This search covers 11 crystals of space group R-3 that contain fluorine, and the aim is a volume per atom of 15.85 Å³ within 0.20 Å³. Candidates are calculated one by one with SevenNet-l3i5 in SevenNet 0.13.0. The following table gives the mean atomic mass of each candidate, which is already known.

| candidate | mean atomic mass (u) |
|---|---|
| CrSnF6 | 36 |
| NaBrF6 | 27 |
| LiSbF6 | 30 |
| RbBrF6 | 35 |
| CsBrF6 | 41 |
| InSbF6 | 44 |
| CdSnF6 | 43 |
| CuSnF6 | 37 |
| CsAsF6 | 40 |
| KBrF6 | 29 |
| CaSnF6 | 34 |

For crystals of space group R-3 that contain fluorine, earlier results point to a link: a higher mean atomic mass usually comes with a larger volume per atom. The search uses this as a guide. The first candidate is NaBrF6, with a volume per atom of 14.05 Å³. Too low. Next comes RbBrF6, whose mean atomic mass is higher, at 35 u, and its result is 16.81 Å³. This is too high, so a crystal with a lower mean atomic mass is next: LiSbF6, with 30 u. It gives 16.21 Å³. According to a straight line through the last two points, a mean atomic mass of about 27 u should meet the target. The closest remaining choice, KBrF6 at 29 u, gives 15.71 Å³. This crystal is the one the search was looking for, found after four runs.